The task is to find the pressure at which B4AsP2N (Amm2) has a mean nearest-neighbour distance of 1.809 Å, to within 0.002 Å, using calculations with GFN1-xTB in tblite. You are limited to the settings 0, 4, 8 and 12 GPa, and no runs can be made at values in between.

A first run at 12 GPa gives a value of 1.777 Å.
Since the value is too low and pressure usually brings the atoms closer together, there is no need to test settings on the other side. The next run, at 4 GPa, produces 1.798 Å.
The linear estimate based on the last two runs is about −0.2 GPa. Since 0 GPa is the nearest setting we have, we run there and find 1.809 Å.
This result is within the tolerance, which completes the search.